### Finding the biaxial strain in its plane that gives ZrSeS (single layer) a chosen mean nearest-neighbour distance

This section looks for the biaxial strain in its plane at which the mean nearest-neighbour distance of ZrSeS (single layer) comes to 2.595 Å (to within 0.001 Å). The calculations use PBEsol in GPAW. Runs are possible at 0, +1, +2 and +3 % and at no other settings.

The search starts at +3 %. The result there is 2.610 Å. The value so far is too high. Since stretching a crystal usually moves its atoms apart, the next setting to try is +2 %, which gives 2.602 Å. The last two points, joined by a straight line, reach the target at about +1.1 %. The closest available setting, +1 %, gives 2.594 Å. This is within the tolerance of the target, and the search is complete.